# Al2GaAs2P (Cm): solving for the biaxial strain in the (001) plane at a given density

We want the biaxial strain in the (001) plane at which Al2GaAs2P (Cm) has a density of 3.94 g/cm³, to within 0.01 g/cm³. The runs use PBEsol in VASP. The available settings are -2.25, -1.5, -0.75 and 0 %. There are no runs at any other setting.

First run, at 0 %: 3.83 g/cm³. The value so far is too low. Since stretching a crystal usually lowers its density, the next setting to try is -0.75 %, on the side that this points to. It gives 3.87 g/cm³. Draw a straight line through the last two points: it hits the target near -2.06 %. We take -2.25 %, the closest setting, and get 3.94 g/cm³. This lies within the tolerance of the target, and the search is done.

The table below repeats each run from the text above, in chronological order.

| strain (%) | density (g/cm³) |
|---|---|
| 0 | 3.83 |
| -0.75 | 3.87 |
| -2.25 | 3.94 |